### Finding the biaxial strain in the (010) plane that gives Sc2Pt3Si2 (Pbam) the right volume per atom

The question is which biaxial strain in the (010) plane gives Sc2Pt3Si2 (Pbam) a volume per atom of 15.925 Å³, within a tolerance of 0.020 Å³. Each step is a calculation with PET-OMAD-S, carried out in UPET. Because runs can only be performed at 0, +0.75, +1.5 and +2.25 %, the question comes down to choosing among these settings.

Starting at 0 %, the calculation returns 15.754 Å³.

It is known that stretching a crystal usually gives it more volume. Since the value found so far is too low, the search shifts accordingly to +1.5 %, where the result is 16.073 Å³.

A linear estimate from the last two runs points to roughly +0.80 %, so the next run uses the nearest available setting, +0.75 %, and yields 15.914 Å³.

This result is close enough to the target of 15.925 Å³, and the search stops.